The question: at which biaxial strain in the (0001) plane does the minimum direct gap of WMoTe4 (P-6m2) reach 0.9 eV, within 0.1 eV? We answer it with GLLB-SC calculations in GPAW 26.7.0. Geometry: relaxed with rev-vdW-DF2 before the calculations shown here. The available settings are 0, +1.5, +3 and +4.5 %. No other values can be run.

At 0 %, the first run gives 1.2 eV. The first run used the setting at one end of the range, and its value came out too high. Only settings on one side remain, so +1.5 % is next. It gives 1.1 eV.

From the last two runs, a linear estimate gives about +4.5 %. The closest setting we can use is +4.5 %. This gives 0.7 eV. Draw a straight line through the last two points. It hits the target near +3.0 %. The next run is at +3 % and gives 0.9 eV. This is within the tolerance. The search ends after four runs.